The aim here is to find the pressure at which GaGeBiS4 (I-4m2) has a lattice parameter a of 5.444 Å, within 0.002 Å, using PBE calculations in Quantum ESPRESSO. Calculations can be carried out only at 0, 0.5, 1 and 1.5 GPa, so any answer is restricted to these settings.

The search begins with a run at 0 GPa. The result is 5.470 Å.

Because pressure usually shortens the lattice parameters and the current value is too high, the workflow selects 0.5 GPa as the next setting. It returns 5.457 Å.

A straight line through the last two runs reaches the target at about 1.00 GPa. The nearest available setting is 1 GPa, which gives 5.444 Å.

The result is close enough to 5.444 Å, and the search stops here after three runs.